### Finding the pressure that brings AlRuBi2O6 (Fm-3m) to a chosen density

To find where the density of AlRuBi2O6 (Fm-3m) comes to 9.222 g/cm³, within 0.020 g/cm³, we vary the pressure and calculate each setting with PET-OMat-S in UPET 0.3.1. Only the settings 0, 2, 4, 6 and 8 GPa are available for calculation.

The first run, at 0 GPa, gives 9.120 g/cm³. The current value is too low. It is known that pressure raises the density, so the search shifts to 2 GPa and finds 9.219 g/cm³. That meets the target of 9.222 g/cm³ within the tolerance, so no further runs are needed.